### Screening of films that contain lithium by ionisation energy

Target: ionisation energy of 3.93 eV, within 0.20 eV, among 14 films that contain lithium. Method HSE06, program VASP, one candidate per run. Prior to these calculations, all structures had been relaxed with PBEsol.

Values of band gap for the candidates are known from earlier calculations and are given in the following table.

```
candidate        crystal structure                     film  band gap (eV)
LiNbS2(11-20)             P6_3/mmc                    8.3 Å           0.65
LiInTe2(11-20)                P3m1                   11.3 Å           1.71
LiMgN(101)                       –  12 Å, Li at the surface           2.12
LiSbTe2(11-20)                R-3m                    4.3 Å           1.67
Li2Se(111)            antifluorite                    6.9 Å           4.01
LiCuBrCl(11-20)               P3m1                    9.7 Å           3.89
LiAg2Br3(100)                 Cmmm                    8.4 Å           2.36
LiNbO3(11-20)                  R3c                    5.1 Å           5.00
LiTeH(110)                  Pmc2_1                   11.2 Å           3.26
NaLiCl2(110)                P4/mmm                   10.7 Å           6.59
NaLi5P2(11-20)                P3m1                   10.8 Å           1.84
Li3Bi(0001)               P6_3/mmc                    8.5 Å           1.42
KLi3Mg4N4(101)                   –   12 Å, K at the surface           0.43
LiBeAs(100)                 P4/nmm                   11.2 Å           1.84
```

Previous results show that, for films that contain lithium, the band gaps and ionisation energies mostly rise together: a larger band gap goes with a higher ionisation energy. The choice was made accordingly. The search begins with LiNbO3(11-20), which gives 7.38 eV. To bring the value down, Li3Bi(0001) is calculated (band gap 1.42 eV, smaller): 3.30 eV. Too low. Next is LiMgN(101), whose band gap is larger (2.12 eV). Result: 3.86 eV. This matches the target within the tolerance, and the search ends with this crystal.